Question: at which pressure does the minimum direct gap of LuTaO4 (P-4m2) reach 2.603 eV, within 0.008 eV? Calculations with PBEsol in GPAW 26.7.0 are used to answer it. The available settings are restricted to 0, 5, 10 and 15 GPa.

Run 1 is made at 15 GPa. Result: 2.483 eV. Because the starting setting lies at the edge of the range and its result is too low, the remaining settings all lie on one side. Of these, 5 GPa is run next and yields 2.624 eV. The results at 5 GPa and 15 GPa bracket the target. The next run, at 10 GPa, gives 2.602 eV. With this result inside the tolerance of the target, the search is complete.